Find the pressure for which the lattice parameter a of RuMoTe2Se2 (P2/m) equals 5.6086 Å, within 0.0020 Å. The calculations use PET-OMat-S and run in UPET. The allowed settings are 0, 1, 2 and 4 GPa. We cannot run a calculation at any other setting.

The first run is at 0 GPa. It gives 5.6197 Å. The value so far is too high. We know that pressure usually shortens the lattice parameters. So the next setting is 1 GPa, on the side this points to. It gives 5.6078 Å. This is within the tolerance, so the search ends. Between the runs, interpolation puts the exact value of 5.6086 Å at about 0.93 GPa.